**Searching among crystals that contain oxygen for a given elastic constant C11**

The task: find which of 10 crystals that contain oxygen reaches an elastic constant C11 of 397 GPa, within 8 GPa, calculating one candidate at a time with PBE in the unnamed code.

The formation energy of the candidates, taken from earlier calculations, is listed below.

| candidate | structure | formation energy (eV/atom) |
|---|---|---|
| ScGaIn2O6 | P-6m2 | -2.08 |
| GaInO3 | P6_3/mmc | -1.69 |
| MoO3 | P6/mmm | -1.85 |
| Ba3V2O7 | I4/mmm | -2.67 |
| WO3 | P4/nmm | -2.17 |
| In2CdO4 | spinel | -1.43 |
| Sc4Ti3O12 | R-3 | -3.23 |
| CaZnO2 | P-6m2 | -2.01 |
| ZrHfSiGeO8 | I-4 | -2.78 |
| VAgO3 | Fd-3m | -1.49 |

In earlier results for crystals that contain oxygen, formation energy and elastic constant C11 mostly move in opposite directions, a higher formation energy coming with lower values of elastic constant C11. The next candidate is chosen accordingly.

The search starts with VAgO3: 165 GPa.

That is too low, so a crystal with a lower formation energy comes next: ZrHfSiGeO8, with -2.78 eV/atom. It gives 394 GPa.

Being close enough to 397 GPa, this crystal ends the search.